# Selection among crystals that contain sulfur by band gap

Which of the 11 crystals that contain sulfur has a band gap of 3.0 eV, to within 0.1 eV? Calculations with LDA in FLEUR MaX-R8.1 answer this, taking one candidate at a time. Crystal structures were relaxed beforehand with HSE06+D3.

The mean atomic mass of each candidate is already known and is listed below.

| candidate | structure | mean atomic mass (u) |
|---|---|---|
| InS | R-3m | 73.4 |
| P2Te2S | R-3m | 69.8 |
| SiS2 | CdI2 type | 30.7 |
| SiSeS | P2/m | 46.4 |
| AlS | P6_3/mmc | 29.5 |
| HfS2 | CdI2 type | 80.9 |
| GaS | P6_3/mmc | 50.9 |
| GaS | R-3m | 50.9 |
| CS2 | rutile | 25.4 |
| PtS2 | CdI2 type | 86.4 |
| Mo2SeS3 | Pm | 61.2 |

Rule from earlier results, limited to crystals that contain sulfur: a higher mean atomic mass mostly goes with a smaller band gap. This rule guides the choice.

1. The first run, on SiSeS, yields 0.4 eV.
2. Too low. Next: AlS, with a lower mean atomic mass (29.5 u). Result: 1.6 eV.
3. Since the value lies below the target, CS2 is chosen for its lower mean atomic mass of 25.4 u. It yields 3.0 eV.

With this result the crystal matches the target of 3.0 eV within the tolerance, and the search stops.